This study identifies, by calculation, the pressure required for the minimum direct gap of Si2N2O (Cmc2_1) to equal 6.743 eV within 0.060 eV. All runs use HSEsol as implemented in VASP. The calculations employ structures relaxed in advance with PBEsol. Runs are available exclusively at 0, 4, 8 and 16 GPa, and no intermediate settings were examined.

At 0 GPa, the first run returns 6.474 eV. With the extreme setting yielding an insufficient value in the first run, the remaining candidates all lie on a single side. The subsequent calculation at 8 GPa returns 7.136 eV.

A linear estimate from the two latest runs gives approximately 3.3 GPa. Running at the nearest available setting, 4 GPa, yields 6.774 eV. Agreement with 6.743 eV is thus achieved within the tolerance, concluding the search after three runs.